The question was what thickness of a film with (001) faces brings the density of states near the Fermi level of ZrSi2 (Cmcm) to 0.320 states/eV per atom, give or take 0.010 states/eV per atom. I searched for the answer with PBE+rVV10L in VASP 6.6.1. I should mention that the geometries were relaxed beforehand with PBEsol. I can't choose the setting freely. The runs can be done at 5.5, 7.3, 9.1 and 11 Å and at no other values.

I began with 11 Å, which gave 0.285 states/eV per atom. The value from my first run was too low, and that run had used the last setting available in that direction. That left one side only, so I tried 7.3 Å and got 0.382 states/eV per atom. The target lies between the results at 7.3 Å and 11 Å, so I tried 9.1 Å, which is between them. It gave 0.325 states/eV per atom. Close enough to the target, so I stopped here.